# Search among crystals that contain niobium for a set Sommerfeld coefficient

Goal: among 14 crystals that contain niobium, find one with a Sommerfeld coefficient of 2.26 mJ/(K²·mol of atoms) (tolerance 0.07 mJ/(K²·mol of atoms)). Each candidate is calculated separately in w2dynamics at the PBEsol+DMFT level. Relaxation of the structures was done separately, with r2SCAN, before the runs listed here. DMFT describes the paramagnet at 600 K. Listed here: maximum instantaneous d-shell moment for every candidate, taken from earlier calculations.

| candidate | structure | max. instantaneous moment of a d shell (μB) |
|---|---|---|
| NbSi2 | I4/mmm | 1.72 |
| Nb2Ru | I4/mmm | 1.73 |
| HfNbMo2N4 | P4/mmm | 1.69 |
| TiNb2Si6 | C222 | 1.71 |
| TaNbWC3 | P3m1 | 1.65 |
| NbPd | P4/nmm | 1.76 |
| Nb2AlC | R-3m | 1.70 |
| NbB2 | I4_1/amd | 1.68 |
| NbAl5Pt2 | I4/mmm | 1.72 |
| Nb6As5P | P-62m | 1.73 |
| NbAg | CsCl type | 1.85 |
| Nb3Au | Cmmm | 1.75 |
| CaNbO3 | R-3c | 1.50 |
| NbAl3Mo4 | P4/mmm | 1.76 |

Guide for the choice: in earlier results for crystals that contain niobium, maximum instantaneous d-shell moment and Sommerfeld coefficient mostly rise together.

First candidate: NbAl3Mo4, with a Sommerfeld coefficient of 1.50 mJ/(K²·mol of atoms). The result lies below the target. The next candidate therefore has a larger maximum instantaneous d-shell moment: NbAg, at 1.85 μB, which gives 2.29 mJ/(K²·mol of atoms). This is the crystal that was looked for, so the search stops here.